Screening crystals that contain tellurium for a target density

The question is which of 16 crystals that contain tellurium reaches a density of 5.07 g/cm³ within 0.20 g/cm³. Calculations with PBE+D3(BJ) in VASP 6.6.1 address one candidate at a time.

Candidates, with mean atomic mass as already known:

| candidate | structure | mean atomic mass (u) |
|---|---|---|
| Ga3InTeSeS2 | P3m1 | 74.3 |
| Mo2TeS3 | P-6m2 | 69.3 |
| VTeSe | R3m | 85.8 |
| PdTeS | P3m1 | 88.7 |
| W4TeSe7 | P3m1 | 118.0 |
| P2Te3 | Pnma | 88.9 |
| Ga4Te2SeS | Cm | 80.6 |
| ZrHf2Te3Se3 | Cm | 118.7 |
| In2Sb2Te5S | P1 | 114.3 |
| Y2TeSeO | R3m | 80.1 |
| ZrHfTeS3 | Cm | 82.2 |
| ZrTeSe | P-3m1 | 99.3 |
| CdTe | NiAs type | 120.0 |
| AsPTe3 | C2/m | 97.7 |
| PtTe | R-3m | 161.3 |
| In2Sb2Te3S3 | Cm | 95.2 |

The choice relies on earlier results for crystals that contain tellurium: where the mean atomic mass is higher, the density is mostly higher.

First candidate: CdTe. Its density is 7.20 g/cm³. Too high. Next is In2Sb2Te3S3, with the lower mean atomic mass of 95.2 u, giving 5.85 g/cm³. Linear estimate: target at mean atomic mass ≈ 80.9 u. The closest remaining candidate, Ga4Te2SeS at 80.6 u, gives 5.07 g/cm³. This crystal satisfies the search for 5.07 g/cm³. Total: three runs.